This study addressed the pressure required for a volume per atom of 11.95 Å³ in NaNO3 (R-3c), within 0.10 Å³. The volume per atom was calculated with PBE using VASP 6.6.1. Only the settings 0, 1.5, 3 and 6 GPa were available for the calculations.

We started at 1.5 GPa and obtained 12.44 Å³. It is known that pressure lowers the volume per atom. As the current value was too high, 6 GPa was tried next and yielded 11.19 Å³. A straight line through the last two runs reached the target at about 3.3 GPa. The nearest available setting, 3 GPa, gave 11.94 Å³. The result was accordingly accepted as matching the target of 11.95 Å³, and the search was stopped.